Goal: find among 10 crystals of four elements a crystal whose formation energy is -0.541 eV/atom, within 0.100 eV/atom. Each candidate was calculated separately with PBE in VASP.

Each candidate's mean atomic mass was available before the search:

```json
[
  {"candidate": "InCoAu2P7 (P2_1/m)", "mean atomic mass (u)": 71},
  {"candidate": "MgHf2CdO6 (R3)", "mean atomic mass (u)": 59},
  {"candidate": "MgZn3Cd2O6 (Cm)", "mean atomic mass (u)": 45},
  {"candidate": "Hf3Ge2PbC2 (Cmm2)", "mean atomic mass (u)": 114},
  {"candidate": "Zn2Hg3Te3Se2 (R3m)", "mean atomic mass (u)": 127},
  {"candidate": "AgAuPdSn (R-3m)", "mean atomic mass (u)": 132},
  {"candidate": "LaScTa2O8 (C2)", "mean atomic mass (u)": 56},
  {"candidate": "SrLi3AlTe4 (P-43m)", "mean atomic mass (u)": 72},
  {"candidate": "LaCeCu2Sn2 (P-3m1)", "mean atomic mass (u)": 107},
  {"candidate": "Y4PClO4 (P2/m)", "mean atomic mass (u)": 49}
]
```

The choice followed earlier results for crystals of four elements, in which a higher mean atomic mass was mostly accompanied by a higher formation energy. A first calculation for LaScTa2O8 gave -3.159 eV/atom. Too low. The next candidate, Zn2Hg3Te3Se2, had a higher mean atomic mass of 127 u and came out at -0.292 eV/atom. A straight line through the last two results put the target at a mean atomic mass of about 121 u. The nearest remaining candidate was Hf3Ge2PbC2 (114 u), which gave 0.171 eV/atom. Against the rule of thumb, Hf3Ge2PbC2 took the result further from the target. The mean atomic mass alone did not decide it, and we continued. Since the result was too high, we chose LaCeCu2Sn2, with a lower mean atomic mass (107 u). Its result was -0.537 eV/atom. The target was met by LaCeCu2Sn2 at -0.537 eV/atom.